The target is a maximum zone-centre phonon frequency without LO shift of 215.54 cm⁻¹, within 20.00 cm⁻¹. There are 13 crystals of four elements to choose from. Candidates are calculated one by one, using PET-MAD-S 1.6 in UPET 0.3.1.

The mean nearest-neighbour distance of every candidate is known from earlier calculations. Here they are.

```
candidate    structure  mean nearest-neighbour distance (Å)
Hf3TiAl2C2        P3m1                                2.394
GaInSbN            R3m                                2.184
Ti2MoCN2          Imm2                                2.111
Al3Ga3As5N          Pm                                2.273
Ta2V3CN4            Cm                                2.091
Zr3Hf3TiN7        I4mm                                2.224
KInAg2F6         Fm-3m                                2.305
Mg2ZnCdSe4          Cm                                2.525
Li2AlCuN2       Pmn2_1                                1.945
ScAlGa2S6           R3                                2.403
MgTiCu2Te4         I-4                                2.619
Zn2Pb4Te5Se         Pm                                2.824
CsZrCuN2         P-4m2                                2.327
```

Earlier results cover crystals of four elements. In them, the maximum zone-centre phonon frequency without LO shift is mostly lower where the mean nearest-neighbour distance is larger. This helps decide which candidate to try.

The first calculation is for KInAg2F6. It gives a maximum zone-centre phonon frequency without LO shift of 579.61 cm⁻¹.

Too high. The next candidate needs a larger mean nearest-neighbour distance. That is Zn2Pb4Te5Se, at 2.824 Å. Its result is 215.59 cm⁻¹.

This is the crystal we were looking for.